Screening crystals of space group Pmma by formation energy

Goal: among 15 crystals of space group Pmma, find one whose formation energy is -2.73 eV/atom within 0.10 eV/atom. Method: PBEsol calculations in Quantum ESPRESSO 7.5, one candidate after another.

For every candidate, the mean atomic mass is already known. It is listed in the table below.

```
candidate,mean atomic mass (u)
NbHg,146.7
LiZnFe2As2,55.6
KNaNb2O6,34.4
TiPd,77.1
CaHfAl2O6,36.9
CaPbO2,69.8
WMoO6,47.0
TaNbC2,74.5
Ti2TaVMo2,86.6
ScInN2,46.9
TaNbP2,84.0
FeNi2Pt,92.1
LaTiNO2,46.6
LaZrNO2,55.2
Mn2Fe3Co3,56.8
```

For crystals of space group Pmma, earlier results give a useful rule: when the mean atomic mass is higher, the formation energy is mostly higher too. The choice below follows this rule.

The first candidate is CaPbO2. Its formation energy comes out as -1.99 eV/atom. The result is above the target. The next choice is a crystal with a lower mean atomic mass: LaZrNO2, at 55.2 u. It gives -2.73 eV/atom. No further crystals need to be checked, because this result is within the tolerance. This crystal is the one that was looked for.